Our aim was to identify, among 10 crystals with the zinc-blende structure, a crystal with a band gap of 1.72 eV to within 0.09 eV. Each candidate's band gap was calculated in turn with SCAN in GPAW 26.7.0. The geometries entering these calculations come from an earlier relaxation with PBEsol.

For each candidate we already had the mean atomic mass, as shown in the following table.

\begin{tabular}{lr}
\hline
candidate & mean atomic mass (u) \\
\hline
GaN & 41.87 \\
AlSb & 74.37 \\
BSb & 66.28 \\
ZnO & 40.69 \\
SiC & 20.05 \\
AlP & 28.98 \\
ZnS & 48.72 \\
NbC & 52.46 \\
ZnTe & 96.49 \\
TaAs & 127.94 \\
\hline
\end{tabular}

Earlier results for crystals with the zinc-blende structure show that those with a higher mean atomic mass mostly have a smaller band gap, and this was used to guide the choice of candidates.

For NbC, the first candidate, the band gap turned out to be 0.00 eV. The result was too low. We therefore chose a candidate with a lower mean atomic mass, SiC with 20.05 u, and obtained 1.71 eV. The search therefore stopped with this crystal as the one being looked for.